The minimum direct gap of Ge (diamond) was calculated with VASP at the RPBE level for several values of the thickness of a hydrogen-capped film with (001) faces, until a value of 2.074 eV was reached within 0.080 eV. The crystal structures had been relaxed beforehand with PBE. The search is limited to the values 4.3, 8.6, 13 and 17.3 Å, at which calculations can be performed.

At 13 Å, a value of 0.717 eV was obtained. A second run at 4.3 Å was made to determine the direction, since the first value was too low. It yielded 2.112 eV. With this value, the target is reproduced within the tolerance, and the search was terminated.